# Adjusting biaxial strain in the (010) plane to reach a set strain normal to the plane for BiSBr (Pnma)

The aim is to find the biaxial strain in the (010) plane at which the strain normal to the plane of BiSBr (Pnma) comes to 0.9 %, within 0.1 %, using r2SCAN+D4 calculations in VASP. Calculations can be carried out only at the following settings: -2, -1, +1 and +2 %.

Starting at +2 %, the result is -0.8 %. So far the result is too low, and a crystal that is stretched in a plane usually gets thinner across it. This points to +1 % as the next setting, which yields -0.5 %. Right direction, but not far enough yet. At -2 %, further along, the result is 1.1 %. The target lies between the results at -2 % and +1 %, so the next run is at -1 %, between the two. It gives 0.5 %. Between the neighbouring settings -2 % and -1 % lies the target of 0.9 %, but neither result is within the tolerance. The nearest result belongs to -2 %, at 1.1 %. Interpolating linearly between the two gives about -1.7 % as the point where the target would be reached.